**Screening crystals that contain ruthenium for a prescribed degree of spin polarisation near the Fermi level**

We search 12 crystals that contain ruthenium for a degree of spin polarisation near the Fermi level of 95 %, allowing a tolerance of 4 %. Each candidate is treated individually with Quantum ESPRESSO 7.5 at the PBEsol level.

For every candidate, the mean atomic mass is available beforehand and is summarized in the table.

<table>
<tr><th>candidate</th><th>mean atomic mass (u)</th></tr>
<tr><td>V2IrRuO6 (R3)</td><td>49</td></tr>
<tr><td>CoRhRu (I4mm)</td><td>88</td></tr>
<tr><td>CrRu2WN4 (P3m1)</td><td>62</td></tr>
<tr><td>Al2RuBiO6 (R3)</td><td>46</td></tr>
<tr><td>CoIrRu (I4mm)</td><td>117</td></tr>
<tr><td>Ta2VRu3Si3 (Amm2)</td><td>89</td></tr>
<tr><td>FeRu (R-3m)</td><td>78</td></tr>
<tr><td>Hf2VRu3Si3 (Amm2)</td><td>88</td></tr>
<tr><td>Co2Ru (CdI2 type)</td><td>73</td></tr>
<tr><td>Co2NiRu3 (P-3m1)</td><td>80</td></tr>
<tr><td>Co2Ir2Ru (I4/mmm)</td><td>121</td></tr>
<tr><td>TiCoNiRu (F-43m)</td><td>67</td></tr>
</table>

The choice of the next candidate is informed by earlier results for crystals that contain ruthenium, in which the degree of spin polarisation near the Fermi level tends to be lower where the mean atomic mass is higher.

For the first candidate, Hf2VRu3Si3, the calculation yields 11 %. The result being too low, the search proceeds to Al2RuBiO6, whose mean atomic mass of 46 u is lower. It returns 94 %. This crystal is therefore the one sought, and the search ends after two runs.